The task is to find the strain along [110] under uniaxial stress at which SiO2 (rutile) has a volume per atom of 8.213 Å³, to within 0.010 Å³. The calculations use PBE in the unnamed code. We can only run the calculation at the following settings: -1.2, 0, +1.2 and +2.4 %.

At 0 %, the starting point, the result is 8.047 Å³. At this point the value is too low. Recall that stretching a crystal usually gives it more volume. Following this, we move to +2.4 %, which gives 8.210 Å³. Since this lies within the tolerance, we stop here.